We want the share of Sb replaced by P that brings the maximum zone-centre vibration frequency of ScSb (rock salt) to 287.5 cm⁻¹. A deviation of up to 6.0 cm⁻¹ is accepted. The runs use PET-OMAD-S, in UPET. The available settings are 0, 25, 50, 75 and 100 %. No others can be run.

The first run is at 100 %. It gives 330.4 cm⁻¹. The first setting was the outermost one available. Its value was too high. So the remaining choices all lie on one side. We try 75 % next and obtain 327.8 cm⁻¹. The change was in the right direction but too small. At 25 %, further along, we get 249.5 cm⁻¹. A straight line through the last two runs reaches the target at about 49 %. The nearest setting available is 50 %. It gives 290.2 cm⁻¹. That is close enough to 287.5 cm⁻¹. The search stops after four runs.